Data for crystals of space group P4/mmm: locating a given volume per atom

This section records a search among 14 crystals of space group P4/mmm for one with a volume per atom of 9.83 Å³, with a tolerance of 1.00 Å³. Candidates are calculated one after another with PET-OMAD-S using UPET.

The mean atomic mass of each candidate is already known and is listed below.

```
candidate  mean atomic mass (u)
Mg2AgAu                      88
Ba3GeSe4                    100
CsSnIBrCl                    99
Cd3SnTe4                    121
TiRu6Mo                      94
CsAgPb2I6                   142
HfAlC2                       57
ScTiN2                       30
PtRh                        149
MgZr2N3Cl                    41
Hf2SN                       101
Pb2TeSe                     155
AlGaIr2                     120
Cd4CuPt                     118
```

In earlier results for crystals of space group P4/mmm, a larger volume per atom was mostly found where the mean atomic mass was higher. This relation, limited to crystals of space group P4/mmm, is used to select candidates. For Mg2AgAu, the first candidate, the volume per atom comes out at 17.40 Å³. The value is too high. A crystal with a lower mean atomic mass is taken next, HfAlC2 (57 u), and gives 11.25 Å³. A linear estimate from the last two results places the target at a mean atomic mass of about 50 u. The nearest remaining candidate is MgZr2N3Cl, at 41 u, which yields 13.51 Å³. The value for MgZr2N3Cl departs from the target, contrary to expectation from its mean atomic mass. Other factors play a part, and the search proceeds. Since the result exceeds the target, ScTiN2 is chosen next for its lower mean atomic mass of 30 u. Its value is 10.12 Å³. The crystal sought has therefore been found, after four runs.